**Target shear modulus for In2CdO4 (spinel): a scan over share of In replaced by Ga**

We seek the share of In replaced by Ga for which the shear modulus of In2CdO4 (spinel) equals 45.7 GPa within 0.3 GPa. The calculations are done with MACE-MPA-0+D3(BJ) using MACE 0.3.16. The set of possible settings was limited to 0, 25, 50, 75 and 100 %.

Run one is at 75 %, with a result of 49.1 GPa. This is too high. One run does not show which direction to go, so a second run is made at 50 %. It gives 45.5 GPa.

This is close enough to the target value of 45.7 GPa. The search therefore ends. By interpolation, the setting for exactly 45.7 GPa is about 51.4 %.